Which of 15 crystals that contain silicon has a shear modulus of 51.12 GPa, within 4.00 GPa? The shear modulus is calculated with GFN1-xTB in tblite 0.8.0, one candidate at a time.

Each candidate's mean nearest-neighbour distance, as found in earlier calculations, appears in the table below.

| candidate | mean nearest-neighbour distance (Å) |
|---|---|
| Si4SnC3 (P3m1) | 1.96 |
| Si4SnC5 (I-4) | 1.93 |
| Si3Ge2SnC2 (Cm) | 2.08 |
| Si3Ge3Sn2 (Pm) | 2.46 |
| Si5Ge3SnC3 (P3m1) | 2.11 |
| Si4GeSnC4 (P3m1) | 1.98 |
| Co2Ni2Si3Ge (P1) | 2.34 |
| Si2Ge4SnPb (Cm) | 2.50 |
| Si3Ge5Sn2C10 (C2) | 1.96 |
| Si4GePbN8 (R3m) | 1.90 |
| Si5Ge5Sn2 (Cm) | 2.47 |
| Si9Sn (R3m) | 2.43 |
| Si3Sn (C2/m) | 2.45 |
| Si3GeSn4 (Cm) | 2.49 |
| Si3Ge2Sn3 (R3m) | 2.52 |

The search is guided by a trend seen in earlier results for crystals that contain silicon: where the mean nearest-neighbour distance is larger, the shear modulus is mostly lower.

1. For the first candidate, Si3Sn, the shear modulus comes out as 36.20 GPa.
2. Since the value lies below the target, Co2Ni2Si3Ge is chosen next for its smaller mean nearest-neighbour distance of 2.34 Å. It yields 51.27 GPa.

This crystal meets the target of 51.12 GPa within the tolerance and is the one that was looked for.